### Lu4PdGe8 (Pmm2): choosing the pressure to reach a target lattice parameter c

For Lu4PdGe8 (Pmm2), we search for the pressure that brings the lattice parameter c to 15.74 Å within 0.03 Å. Each run is a PBEsol calculation in VASP. We can run the calculation at 0, 2.5, 5 and 10 GPa, and at no other setting.

Our starting point is 0 GPa, which gives 16.08 Å. The result so far is too high, and pressure usually shortens the lattice parameters. On that basis the search continues with 2.5 GPa, which returns 15.90 Å. A linear estimate from the last two runs puts the target near 4.7 GPa. We run at 5 GPa, the closest setting available, and get 15.75 Å. The run at 5 GPa, with 15.75 Å, is within tolerance, so 5 GPa is the answer. In total we needed three runs.